### Selecting from crystals of four elements by effective electron mass

Goal: an effective electron mass of 0.454 mₑ (tolerance 0.070 mₑ) among 15 crystals of four elements. Method: GLLB-SC in GPAW, one candidate per run. The geometries come from a prior relaxation with PBEsol. For each candidate, the band gap from earlier calculations is as follows.

```
candidate   structure  band gap (eV)
BaSrAsI           R3m           2.89
AlGaIn2O6          R3           4.29
LiZnPO4           I-4           7.44
K3NaS2O8        P-3m1          10.03
Si4GePbN8       F-43m           3.14
Zn3Cd3SeS5       P3m1           2.39
Cd3HgSeS3        P3m1           1.28
TaNbSb2O10         Pm           3.39
BeCd2PbSe4       Pmm2           1.58
Mg5HgTe5S          Cm           2.61
BaZrCl2O2        P4mm           4.49
LiTi2BiO6          R3           4.29
SiGeN2O            Cc           6.23
MgZrB2O6          R-3           7.67
Al3GaSb3As         Cm           1.05
```

Earlier results for crystals of four elements link the two properties: a larger band gap mostly means a larger effective electron mass. I pick the candidate accordingly.

My first calculation was for Cd3HgSeS3. It gave 0.113 mₑ.

Since the value falls short of the target, I took Mg5HgTe5S, whose band gap is larger at 2.61 eV. The result was 0.223 mₑ.

By a linear estimate from the last two results, the target corresponds to a band gap near 5.40 eV. The closest candidate left is SiGeN2O, at 6.23 eV. It gave 0.441 mₑ.

With this result inside the tolerance, I have found the crystal, after three runs.